This entry determines the biaxial strain in the (0001) plane at which the mean nearest-neighbour distance of LaYAl2O6 (R32) reaches 1.96 Å, within 0.01 Å, using PET-OMAD-S calculations in UPET. Calculations are available only at the following settings: -2.4, -1.2, 0, +1.2 and +2.4 %.

Starting at 0 % yields 1.99 Å. Given that stretching a crystal usually moves its atoms apart, and that the present result is too high, the search continues with -1.2 %. The value there is 1.98 Å. Drawing a straight line through the two latest results puts the target near -3.6 %. At -2.4 %, the nearest setting, the result is 1.96 Å. Here the result is close enough to 1.96 Å to fall within the tolerance, which ends the search.